The question here is the biaxial strain in the (001) plane at which Mn2CoNi (Pmmm) attains a volume per atom of 10.422 Å³, within 0.010 Å³, and it is answered by calculations with PBEsol in VASP. Runs could be performed at -1.5, -1, -0.5 and 0 % and at no other settings.

The search begins at 0 %, which gives 10.571 Å³. The value so far was too high. Since stretching a crystal usually gives it more volume, the next run moved to -1 %, which gave 10.422 Å³. That result is within the tolerance, and no further runs were needed.